Candidates for a target density among crystals that contain gallium

Candidates: 13 crystals that contain gallium. The density of each is calculated in turn with PBE in VASP until one reaches 5.20 g/cm³ within 0.20 g/cm³.

The candidates and their known mean atomic mass values are as follows.

| candidate | structure | mean atomic mass (u) |
|---|---|---|
| Ga2SeS3 | Cmm2 | 52.4 |
| Al3Ga2Sb5 | P1 | 82.9 |
| K2MgGaC6N6 | Fm-3m | 20.5 |
| Ga3Bi2N3 | R32 | 83.6 |
| GaSb | P4/mmm | 95.7 |
| Ga2InP3 | P-3m1 | 57.9 |
| GaBiSe4 | I422 | 99.1 |
| HfGa2As2 | P-3m1 | 93.6 |
| Al5GaN6 | P3m1 | 24.1 |
| Ga2SnO3 | I4/mmm | 51.0 |
| Al2GaAs3 | I-4m2 | 58.1 |
| Ta4Ga | Cmmm | 158.7 |
| Ga3InAs4 | Amm2 | 78.0 |

Among crystals that contain gallium, mean atomic mass and density mostly rise together in earlier results: a higher mean atomic mass goes with a higher density. The search uses this.

Starting with Al5GaN6, the calculated density is 3.69 g/cm³. Since the value falls short of the target, Ga2SnO3 is chosen next for its higher mean atomic mass of 51.0 u. Result: 4.86 g/cm³. A straight line through the last two results places the target at a mean atomic mass of about 58.8 u. Of the remaining candidates, Al2GaAs3 is nearest, at 58.1 u, and gives 4.09 g/cm³. Contrary to expectation, the result for Al2GaAs3 moved away from the target. This shows that the mean atomic mass does not account for everything. The search continues from here. To raise the value, a crystal with a higher mean atomic mass is taken: Ga3InAs4, at 78.0 u. Its result is 5.13 g/cm³. This crystal is the one sought. The search is complete.